Our task is to find, among 11 crystals that contain nickel, a crystal whose Debye temperature equals 263.35 K within 6.00 K. Calculations with PET-OMat-S in UPET are carried out for one candidate at a time.

The table below lists the volume per atom of the candidates, as obtained in earlier calculations.

```
candidate      structure  volume per atom (Å³)
Mg2Ni             I4/mcm                  17.1
Co2NiAg             Pmm2                  12.6
AlNiPt              P3m1                  13.7
Co2Ni8PdPt            Pm                  11.7
NiCu6Pt           P4/mmm                  12.2
VNiSi       half-Heusler                  13.6
Ni2AgRh             P3m1                  13.5
Ni3Ag4Mo             R3m                  14.9
InNi4Ge3           Im-3m                  13.8
Ni6SiGe2             P-6                  11.7
FeCo2Ni             P3m1                  11.0
```

The choice is guided by a tendency seen in earlier results for crystals that contain nickel: a larger volume per atom mostly goes with a lower Debye temperature.

We begin with NiCu6Pt, for which the calculation gives 334.76 K. As the result is too high, we proceed to VNiSi, whose volume per atom of 13.6 Å³ is larger. The calculation gives 501.16 K. Contrary to the guide, the value for VNiSi departs from the target. The volume per atom does not account for everything, and the search is continued. Since the value is too high, the next candidate should have a larger volume per atom. We choose Ni3Ag4Mo (14.9 Å³), which gives 260.87 K. This meets the requirement, and the search is complete after three runs.